## Ti2MoN3 (P-3m1): finding the pressure that gives the wanted lattice parameter c

Here we look for a pressure that brings the lattice parameter c of Ti2MoN3 (P-3m1) to 7.414 Å. The tolerance is 0.008 Å. The runs use SCAN in VASP. Keep the available settings in mind. They are 0, 5, 10 and 20 GPa, and nothing in between.

First run: at 0 GPa, we get 7.559 Å.

The last value was too high. Since pressure usually shortens the lattice parameters, the right move is toward 10 GPa. The result there is 7.476 Å.

A straight line through the last two points meets the target at roughly 17.5 GPa. So we try 20 GPa next. The result is 7.409 Å.

That is within the tolerance, so the search stops here.